# Tuning the volume per atom of Ge (diamond) by isotropic strain

At which isotropic strain does the volume per atom of Ge (diamond) reach 23.6 Å³, within 0.1 Å³? Calculations with PBE in the unnamed plane-wave code answer this. The runs are limited to -3, -2.5, -2, -1.5, -1, -0.5, 0, +0.5, +2 and +3 %.

First run: at -2 %, the value is 22.5 Å³. The value so far is too low. We know that a stretched lattice has more volume per atom. This points to 0 % as the next setting. It gives 23.9 Å³. A straight line through the two latest points suggests -0.43 %. Running at -0.5 %, as close as the settings allow, gives 23.6 Å³. This is close enough to the target of 23.6 Å³. The search is complete.